## Finding the biaxial strain in the (001) plane that gives VCuSeS (Pmm2) a chosen in-plane stress

The question here is at which biaxial strain in the (001) plane the in-plane stress of VCuSeS (Pmm2) reaches -0.30 GPa, within 0.06 GPa. I answered it with PET-OMat-S calculations in UPET. Runs are possible only at the following settings: -1, -0.5, +0.5 and +1 %.

I started at +0.5 %. This gives 0.28 GPa. So far the result is too high. Since more stretching needs more tensile stress, the next setting should be -0.5 %. The run with -0.5 % gives -0.27 GPa. The target of -0.30 GPa is met within the tolerance. The search took two runs.